Matching the effective electron mass of AlGaCu2O4 (Pnnm) to a goal through the biaxial strain in the (001) plane

The question here is at which biaxial strain in the (001) plane the effective electron mass of AlGaCu2O4 (Pnnm) reaches 0.664 mₑ, within 0.005 mₑ. We answer it with PBEsol calculations in VASP 6.6.1. The available settings are limited to -4.5, -3, -1.5 and 0 %.

We start at 0 % and get 0.560 mₑ. The value from the first run, made at one end of the range of settings, is too low. The remaining candidates all lie on one side of it. Taking -3 % next, we get 0.622 mₑ. A linear estimate from the last two runs points to about -5.0 %. The nearest setting we can use is -4.5 %, and it gives 0.662 mₑ. This is close enough to the target, and no further runs are needed.